Matching a target lattice parameter a within crystals of space group P-4m2 that contain arsenic

We calculate the lattice parameter a of 9 crystals of space group P-4m2 that contain arsenic one by one with LDA in GPAW until one reaches 3.5048 Å within 0.0090 Å. We already know the mean atomic mass of all candidates, as the following table shows.

```
candidate     mean atomic mass (u)
Al3CuAs2Se2                   56.5
Al3CuAs2Te2                   68.7
ZnGeAs2                       72.0
Al3CuAs2S2                    44.8
Ga2In4Sb3As3                  99.1
Ga3InAs4                      78.0
In2AsN                        79.6
B2SbAs                        54.6
Ga3AlAs4                      67.0
```

For crystals of space group P-4m2 that contain arsenic, earlier results show that the lattice parameter a mostly rises with the mean atomic mass, with a higher mean atomic mass giving a larger lattice parameter a. This steers the search.

The first candidate is Al3CuAs2Te2, and its lattice parameter a comes out at 4.0804 Å. The result is too high, so we move to a crystal with a lower mean atomic mass: B2SbAs, with 54.6 u. It gives 3.5007 Å. This crystal is the one the search looks for, so it ends here.